Finding the biaxial strain in its plane that gives NaBiCl4 (single layer) the wanted electron affinity

The task is to find the biaxial strain in its plane that brings the electron affinity of NaBiCl4 (single layer) to 4.56 eV, within 0.01 eV, using LAK in VASP. For the structures, we used ones already relaxed with PBEsol, a separate method from the one used here. Before guessing, remember that the setting can only be 0, +1, +2 and +4 %, because those are the runs we are able to do.

Our first run is at 0 %, and it returns 4.46 eV. Because the first run used an extreme setting and undershot, every remaining candidate lies on the same side. Next up is +1 %, and it comes out at 4.51 eV. From a linear estimate based on the last two runs, the target should be near +2.0 %, so the next run is at +2 %, the nearest available, giving 4.56 eV. So we are within the tolerance of the target and can stop here.